The aim is to find, among 12 crystals that contain sulfur, one whose minimum direct gap is 2.417 eV to within 0.100 eV. Each candidate is calculated in turn with HSE06+D3(BJ), using VASP. For the structures, we relied on a prior relaxation with rev-vdW-DF2. We already have the mean atomic mass for all candidates, as listed below.

| candidate | structure | mean atomic mass (u) |
|---|---|---|
| Sb2S3 | Pnma | 68 |
| Ag2C2SN2O | Pm | 39 |
| Sb2TeSeS | C2/m | 96 |
| W2SeS3 | P3m1 | 90 |
| Lu2S3 | Pnma | 89 |
| GaInS2 | Cm | 62 |
| Li2C2SN2O | Pm | 14 |
| AsS | C2/c | 53 |
| Cu2C2SN2O | Pm | 28 |
| P2TeSeS | C2/m | 60 |
| P2S3 | Pnma | 32 |
| Au2C2SN2O | Pm | 62 |

For crystals that contain sulfur, earlier calculations suggest that the mean atomic mass and the minimum direct gap tend to move in opposite directions: a higher mean atomic mass mostly means a smaller minimum direct gap. That guides which candidate to try.

To start, we calculate P2TeSeS and get 1.087 eV. Below the target. P2S3 has a lower mean atomic mass, 32 u, and gives 1.559 eV. That is too low, so a crystal with a lower mean atomic mass is next: Li2C2SN2O, whose mean atomic mass is 14 u. It gives 5.649 eV. Following a straight line through the two latest results, we aim for a mean atomic mass of about 28 u. That points to Cu2C2SN2O (28 u), which gives 3.478 eV. The search stops here without a match. Going by the results so far and the rule that guided the search, the crystal we are after should have a mean atomic mass between 28 u and 32 u, but none of the candidates not yet tried falls in that range. The closest result came from P2S3, at 1.559 eV. This took four runs in total.